## Searching over the biaxial strain in the (0001) plane for a target maximum zone-centre phonon frequency without LO shift in LaHg2 (P6/mmm)

For LaHg2 (P6/mmm), which biaxial strain in the (0001) plane gives a maximum zone-centre phonon frequency without LO shift of 119.9 cm⁻¹, to within 0.9 cm⁻¹? Calculations with PET-OMat-S, run in UPET, will tell us. Calculations can only be run at the following settings: -3, -2, -1 and 0 %.

The first calculation is made at 0 % and gives 109.0 cm⁻¹. At the extreme setting the value is too low. With no setting further out to try, the search has to continue on the opposite side, and −1 % is the next candidate. Its result is 114.5 cm⁻¹. From a straight line through the two most recent points, the target lies near −2.0 %. At −2 %, the nearest available setting, the result is 120.2 cm⁻¹. This result is close enough to the target, so no further runs are needed.